Selecting from crystals of space group P4/mmm that contain oxygen by volume per atom

The task: find which of 11 crystals of space group P4/mmm that contain oxygen reaches a volume per atom of 13.5 Å³, within 0.2 Å³, calculating one candidate at a time with MACE-MPA-0 in MACE.

Each candidate comes with a known mean atomic mass, listed below.

```
candidate,mean atomic mass (u)
Ba4Hf5PbO15,75.6
ZrGe2SnO6,45.1
La2CdSiO6,51.4
Ba2ScTaO6,59.7
SrZrAl2O6,32.9
ScPb2BiO6,76.4
Ca2TiPbO6,43.1
MoSO6,28.0
LiGaO2,27.2
Ca2ScTaO6,40.2
LiHf2BiO6,66.9
```

In earlier results for crystals of space group P4/mmm that contain oxygen, mean atomic mass and volume per atom mostly rise together, a higher mean atomic mass coming with a larger volume per atom. The next candidate is chosen accordingly.

1. Calculated first, Ca2ScTaO6 gives 13.2 Å³.
2. The value is too low, so Ca2TiPbO6 is tried next for its higher mean atomic mass of 43.1 u. It gives 13.5 Å³.

That meets the target of 13.5 Å³, and the search stops after two runs.